# A screen of crystals that contain tantalum by effective hole mass

Which of 11 crystals that contain tantalum has an effective hole mass of 0.46 mₑ, within 0.06 mₑ? The effective hole mass is calculated for one candidate at a time. The calculations use PBEsol in CP2K 2026.2. We start from known values. Earlier calculations give the band gap of all candidates, listed here.

```
candidate   structure  band gap (eV)
YScTa2O8           P2            4.2
Rb3TaNb2O9         Cm            2.1
ScTaO4         P2_1/c            2.7
Li2TaNbS6          R3            0.5
SrLi2Ta2O7     I4/mmm            2.1
LaScTaNbO8         P1            3.5
LuScTa2O8       I-4m2            4.0
TaAlO4           C2/c            3.3
Y2TaNbO8           C2            3.6
Ta3SbN4O4          Cm            2.0
Ta2O5              Cm            3.2
```

For crystals that contain tantalum, earlier results link two properties. When the band gap is larger, the effective hole mass is mostly larger. The search follows this trend.

The search begins with SrLi2Ta2O7. The effective hole mass is 1.46 mₑ.

The result is above the target. A crystal with a smaller band gap is needed. Li2TaNbS6 has a band gap of 0.5 eV, and it gives 0.48 mₑ.

The value lies within the tolerance. The crystal we wanted has been found.